Problem: find the pressure at which the change in volume per atom of WS3 (P6/mmm) reaches -4.842 % within 0.300 %. The change in volume per atom is calculated with SevenNet-0 in SevenNet 0.13.0. Calculations are available only at the following settings: 1, 2, 3 and 4 GPa.

The first run, at 1 GPa, gives -1.332 %. With 3 GPa, the next run gives -4.221 %. This setting was chosen because the first run, made at the outermost available setting, gave a value above the target, which leaves settings on one side only. The previous step did not go far enough, so the setting is moved on in the same direction, to 4 GPa. This gives -5.807 %. The target -4.842 % is bracketed by the results for the adjacent settings 3 GPa and 4 GPa, and neither result is within the tolerance. Of the two, 3 GPa comes closer, at -4.221 %. Interpolating linearly, the target would be reached near 3.4 GPa.